Locating the strain along [010] under uniaxial stress at which AlGa5P4N2 (Cm) reaches a set volume per atom

For AlGa5P4N2 (Cm), we look for the strain along [010] under uniaxial stress at which the volume per atom equals 16.66 Å³ to within 0.01 Å³. Each run uses PBEsol in VASP. Calculations can be done at -3, -2, -1 and 0 % only, which sets the resolution of the answer.

The first run, at 0 %, gives 16.85 Å³. The value so far is too high. Since stretching a crystal usually gives it more volume, the next run moves to −2 %. It gives 16.66 Å³. That meets the target of 16.66 Å³ within the tolerance. The search ends after two runs.